For HgPbTe2 (R3m), the biaxial strain in the (0001) plane was sought at which the band gap equalled 0.25 eV to within 0.01 eV. All runs used PBE+D3(BJ) in VASP. Runs were restricted to 0, +1.2, +2.4 and +3.6 %.

Run one was done at +3.6 % and gave 0.43 eV. The initial setting was at one end of the range, and the result was too high. All remaining candidates lay on one side of it. The next run used +2.4 % and gave 0.39 eV. The last step went the right way but not far enough, so the next run was at +1.2 %. It gave 0.33 eV. By linear estimate from the two latest runs, the target lay near −0.4 %. The next run used 0 % and gave 0.26 eV. The result met the target of 0.25 eV within the tolerance, so no further runs were made.